We want the distance to the site's neighbours of ZrHfTi2Si4 (Pm) to come to 2.649 Å, give or take 0.003 Å, and we look for the share of Si replaced by As that does this. Each run is a PBE calculation in VASP 6.6.1. Keep in mind that runs are possible only at 0, 6.25, 12.5 and 25 %.

The first run, at 6.25 %, gives 2.687 Å.
Since the result is too high and one run gives no direction, we add a run at 0 %. It gives 2.648 Å.
Since this lies within the tolerance, we stop here.